For SiGe (zinc blende), find the share of Si replaced by Sn at which the mean nearest-neighbour distance comes to 2.4654 Å within 0.0070 Å. Each run is a calculation with LDA in CP2K 2026.2. The setting must be one of 0, 25, 50, 75 and 100 %, as no other runs are possible.

To begin, 100 % is tried, giving 2.6060 Å. At the outermost setting the value was already too high. The remaining settings therefore all lie on one side, and 50 % comes next, giving 2.4514 Å. With the target between the results at 50 % and 100 %, a setting in between, 75 %, gives 2.4860 Å. The target of 2.4654 Å lies between the results for 50 % and 75 %, which are neighbouring settings, but neither result is within the tolerance. The closest is 50 %, with 2.4514 Å. A straight line between the two results reaches the target at about 60 %.